Search among 9 crystals that contain strontium for a Debye temperature of 279 K, tolerance 6 K. Method: PET-OMAD-S+D3(BJ) in UPET, one candidate per run.

Earlier runs already give the volume per atom for all candidates. See the table.

\begin{tabular}{lrr}
\hline
candidate & structure & volume per atom (Å³) \\
\hline
Sr4Se3S & Pm-3m & 27.850 \\
NaSrIn3P4 & P-43m & 26.266 \\
SrCaAsBr & P4/mmm & 27.041 \\
Na4SrCaV8O24 & P422 & 13.727 \\
SrS & rock salt & 25.610 \\
Sr2Ca2AsPBr2 & I4/mmm & 26.502 \\
BaSrZnMoO6 & F-43m & 12.505 \\
SrCl2 & fluorite & 26.496 \\
SrSe & rock salt & 28.530 \\
\hline
\end{tabular}

Earlier results for crystals that contain strontium show that a larger volume per atom mostly goes with a lower Debye temperature. This guides the choice. The first run is on Sr2Ca2AsPBr2. It gives 292 K. The result is above target. We move to a larger volume per atom and pick Sr4Se3S (27.850 Å³). Result: 278 K. This is the crystal that was looked for. The search ends after two runs.